The question was at which biaxial strain in the (001) plane the volume per atom of TaNbRu2 (P4/mmm) would reach 15.58 Å³, within 0.03 Å³. Calculations with PBE in Quantum ESPRESSO were used to answer it. Calculations could be performed at -3.6, -2.4, -1.2 and 0 %, and at these settings alone.

A first run was made at 0 %. It gave 16.10 Å³.

The value obtained so far was too high. Since stretching a crystal usually gives it more volume, the next run used -1.2 %, which gave 15.94 Å³.

The last two runs, joined by a straight line, pointed to about -3.9 %. The next run was therefore made at -3.6 %, the nearest setting available, and gave 15.59 Å³.

With this value inside the tolerance, the search was complete after three runs.

The entries in the table below follow the sequence in which the calculations were performed.

| strain (%) | volume per atom (Å³) |
|---|---|
| 0 | 16.10 |
| -1.2 | 15.94 |
| -3.6 | 15.59 |